The question here is at which strain along [001] under uniaxial stress the density of SrLaFe2O6 (P4/mmm) reaches 6.572 g/cm³, to within 0.004 g/cm³. We answer it with PBEsol calculations in VASP 6.6.1. Only the settings -1, 0, +1 and +2 % are available for runs.

Starting at 0 %, the result is 6.544 g/cm³. So far the result is too low, and we know that stretching a crystal usually lowers its density. That points to -1 % as the next setting. It gives 6.571 g/cm³. This meets the target of 6.572 g/cm³ within the tolerance, so no further runs are needed.